Candidates among crystals that contain niobium for a wanted density of states near the Fermi level

The question was which of these 10 crystals that contain niobium has a density of states near the Fermi level of 0.395 states/eV per atom, give or take 0.030 states/eV per atom. I ran the candidates one by one with HSE06 in the unnamed plane-wave code. All crystal structures come from an earlier relaxation with PBEsol. For guidance I used the mean atomic mass, which is known for all of them:

```
candidate	mean atomic mass (u)
NbNiGe2 (P4/nmm)	74
Nb2Mo3N5 (P-6m2)	54
TaNbVN3 (Amm2)	61
Nb7Mo (I4/mmm)	93
Nb2Te3 (C2/m)	114
NbMoN2 (Pnnm)	54
Nb7W (I4/mmm)	104
Nb2Au3 (I4/mmm)	155
Nb7V (I4/mmm)	88
TiTaNbC3 (Imm2)	60
```

Earlier results help here. For crystals that contain niobium, those with a higher mean atomic mass mostly show a higher density of states near the Fermi level. So the mean atomic mass guides the search. The first candidate was NbMoN2. Its density of states near the Fermi level came out at 0.364 states/eV per atom. That falls short. A crystal with a higher mean atomic mass should help, so I ran TiTaNbC3, whose mean atomic mass is 60 u. It gave 0.249 states/eV per atom. With TiTaNbC3 the result moved the wrong way. So mean atomic mass isn't the only factor. I continued from there. To bring the result up, we choose NbNiGe2, whose mean atomic mass of 74 u is higher. Its result is 0.290 states/eV per atom. Drawing a straight line through the last two points gives a mean atomic mass of roughly 110 u. Nb2Te3, at 114 u, is the nearest one left. It gave 0.392 states/eV per atom. This one fits, so I stopped here.